The task is set for Y3Ti3Al2C2 (P4mm). At which biaxial strain in the (100) plane does its density of states near the Fermi level come to 0.710 states/eV per atom, within 0.004 states/eV per atom? Calculations with LDA in CP2K are used to answer this. Before these calculations, the structures had been relaxed with PBE. Runs are possible only at 0, +1.5, +3 and +4.5 %.

A first run at 0 % gives 0.702 states/eV per atom. Too low a value was returned by the first run. That run had been made at an extreme setting. For this reason the remaining candidates all lie on one side, and +1.5 % is taken next. The result is 0.711 states/eV per atom.

This lies within the tolerance of the target. The search is finished after two runs. The exact target, 0.710 states/eV per atom, is expected at about +1.33 % by interpolation between the runs.